Among 11 point defects in crystals that contain nitrogen, which one has a defect formation energy of 3.24 eV, to within 0.30 eV? Each candidate is calculated in turn with r2SCAN+D3(BJ)-ATM, using the unnamed plane-wave code.

For each candidate the outward shift of the neighbours is known from earlier work, and the values are shown below.

```
candidate	crystal structure	defect	mean outward shift of neighbours (Å)
ScAlN2	C2/m	Al-on-Sc antisite (site 1 of 2), cell of 24 atoms	-0.069
Ti5Ge3N	P6_3/mcm	Ti vacancy (8-fold site), cell of 35 atoms	-0.077
YN	P6_3/mmc	N vacancy, cell of 47 atoms	0.084
Si3GeSn2N8	Pm	N vacancy (site 3 of 8), cell of 27 atoms	0.010
Si2GeN4	Imma	Si vacancy (6-fold site), cell of 27 atoms	0.357
Al3Ga2InN6	Pm	Al vacancy (site 2 of 3), cell of 23 atoms	0.248
GaAlN2	Cm	Ga-on-Al antisite (site 3 of 3), cell of 48 atoms	0.049
NbN	NiAs type	N vacancy, cell of 35 atoms	0.003
HC2N3	Cmc2_1	H vacancy, cell of 47 atoms	0.071
AgCNO	Cmcm	N vacancy, cell of 31 atoms	-0.618
Si2Ge3SnN8	Pm	N vacancy (site 4 of 8), cell of 27 atoms	-0.095
```

In earlier results for point defects in crystals that contain nitrogen, crystals with a larger outward shift of the neighbours have usually had a higher defect formation energy. The search makes use of this trend. Our first candidate, the N vacancy in Si3GeSn2N8, gives 3.90 eV. To bring the value down, we pick a crystal with a smaller outward shift of the neighbours: the Al-on-Sc antisite in ScAlN2, at -0.069 Å. This gives 1.46 eV. The last two results, joined by a straight line, point to an outward shift of the neighbours near -0.011 Å. We therefore try the N vacancy in NbN (0.003 Å), the nearest remaining candidate, and obtain 3.31 eV. The N vacancy in NbN gives 3.31 eV, which meets the target of 3.24 eV. That completes the search after three runs.